Finding a crystal with a given ionisation energy among single layers that contain chlorine

This section identifies which of 8 single layers that contain chlorine has an ionisation energy of 8.173 eV, within 0.020 eV. We calculated candidates one by one with PBE+D3(BJ) in CP2K. For each candidate, the mean nearest-neighbour distance is known from earlier calculations, as shown in the following table.

```
candidate	mean nearest-neighbour distance (Å)
LiInCl4	2.5187
CaMgCl4	2.5885
CaHgCl4	2.7286
MgCdCl4	2.5713
CdGeCl6	2.3815
LiGaCl4	2.3889
CaCdCl4	2.6832
CaZnCl4	2.5368
```

For single layers that contain chlorine, earlier results show that the ionisation energy is mostly higher where the mean nearest-neighbour distance is larger. The search made use of this.

The first calculation, for LiInCl4, gives 8.098 eV.

The value is too low. The next candidate, MgCdCl4, has a larger mean nearest-neighbour distance of 2.5713 Å and gives 8.163 eV.

This is the crystal that was sought.